Target electron affinity of BeO (wurtzite) and the corresponding thickness of a film with (11-20) faces

The task is to find the thickness of a film with (11-20) faces at which the electron affinity of BeO (wurtzite) reaches 0.657 eV, to within 0.010 eV. Calculations with PBEsol+D3 in GPAW are used to answer it. The crystal structures were relaxed beforehand with PBEsol. Calculations can only be run at the following settings: 4, 5.4, 6.7 and 8.1 Å.

The initial run was made at 4 Å and gave 0.699 eV. Because the first setting was at the edge of the range and its value was too high, the remaining settings all lie in one direction. 6.7 Å follows and returns 0.514 eV. The results at 4 Å and 6.7 Å straddle the target. A run at 5.4 Å, in between, gives 0.655 eV. This meets the target of 0.657 eV within tolerance. The search is complete after three runs.

A complete record of the runs, in order of execution, is given in the table below.

| thickness (Å) | electron affinity (eV) |
|---|---|
| 4 | 0.699 |
| 6.7 | 0.514 |
| 5.4 | 0.655 |